For Hf3N2O3 (Cmcm), the lattice parameter a should reach 4.0297 Å, within 0.0200 Å. The share of Hf replaced by Ge needed is found with PBEsol in the unnamed code. Calculations are available only at 0, 33.3, 50, 83.3 and 100 %.

The search starts at 100 %, which gives 3.7052 Å. Too low at the end of the range: the first run leaves only one side to search. Running 50 % next gives 3.8174 Å.

The last step went the right way but not far enough, so the next run is at 0 %. It gives 4.0224 Å. That lies close enough to the target of 4.0297 Å, and the search stops here.